### Finding the thickness of a film with (11-20) faces that gives BaSi2 (P6/mmm) a target work function

At which thickness of a film with (11-20) faces does the work function of BaSi2 (P6/mmm) reach 3.258 eV, within 0.010 eV? You answer this with PBE+D3 calculations in CP2K 2026.2. A separate PBEsol relaxation fixed the crystal structures before this step. For this task, you pick your runs from 4.1, 6.2, 8.2 and 10.3 Å and from nothing else.

Run one uses 6.2 Å and returns 3.323 eV. Too high, and with only one point you cannot tell the direction. The next run, at 10.3 Å, gives 3.134 eV. Between 6.2 Å and 10.3 Å the value crosses the target, so 8.2 Å comes next. It gives 3.253 eV. The value is within the tolerance, and the search ends after three runs.